The search covers 13 crystals that contain erbium, looking for a volume per atom of 12.7 Å³ give or take 0.5 Å³. Each candidate is calculated in turn, with PBE in VASP. Each candidate's mean atomic mass is known beforehand. The values are as follows.

| candidate | mean atomic mass (u) |
|---|---|
| SmErMn3Co14 (R3m) | 68.8 |
| ErFe2Co2B (Cmm2) | 67.9 |
| Er3CrRh2 (Fd-3m) | 126.6 |
| Dy7Er4Mn4Pb9 (Cmmm) | 162.1 |
| ErCo3C4 (P6_3/m) | 49.0 |
| ErMg2Mn6Ni3 (P-1) | 60.1 |
| LiErV (P6_3mc) | 75.0 |
| SmErMn12As7 (P-6) | 71.5 |
| Er2Fe5Pb (Cmcm) | 102.6 |
| ErLu (WC type) | 171.1 |
| ErMn10P2 (Immm) | 59.9 |
| Er2CrCo3Ge4 (P-4m2) | 85.4 |
| Er3CrBeS7 (P6_3) | 65.6 |

In earlier results for crystals that contain erbium, the volume per atom was mostly larger where the mean atomic mass was higher. This rule, limited to crystals that contain erbium, informs the selection.

First candidate: Er2Fe5Pb. It gives 17.8 Å³.

Too high. The next candidate should have a lower mean atomic mass, so SmErMn3Co14 (68.8 u) is tried. It gives 13.1 Å³.

That result meets the target of 12.7 Å³, and the search stops after two runs.